The task is to find the pressure at which CsCl (CsCl type) has a transverse speed of sound of 2.126 km/s, allowing a deviation of 0.030 km/s. To do so, we perform calculations with PBEsol in Quantum ESPRESSO. The available settings are limited to 0, 1.5, 3, 4.5 and 6 GPa, and the answer must be sought among these.

The first run, at 0 GPa, gives 1.614 km/s. With the first run at an end of the range and its result too low, the remaining candidates lie on one side. 1.5 GPa is run next and gives 1.808 km/s. If we draw a straight line through the last two runs, it meets the target at roughly 4.0 GPa. We therefore take the nearest available setting, 4.5 GPa, and obtain 2.046 km/s. A straight line through the last two results reaches the target at about 5.5 GPa. The nearest available setting is 6 GPa, which gives 2.132 km/s. With this result the target is met within the tolerance. In total the search required four runs.